# Tuning the effective electron mass of Rb4TiPtBr12 (P-3m1) by biaxial strain in the (0001) plane

Which biaxial strain in the (0001) plane gives Rb4TiPtBr12 (P-3m1) an effective electron mass of 0.692 mₑ, within 0.006 mₑ? Runs with PBEsol in CP2K settle it. The available settings are -1.6, -0.8, 0, +0.8 and +1.6 %, and no others can be run.

The first run, at 0 %, gives 0.749 mₑ.

The value is above the target. With one run the direction is unknown, so a second run follows at +1.6 %. It gives 0.814 mₑ.

A linear estimate from the last two runs puts the target near -1.40 %. The closest setting, -1.6 %, gives 0.694 mₑ.

This meets the target of 0.692 mₑ within the tolerance, and the search ends after three runs.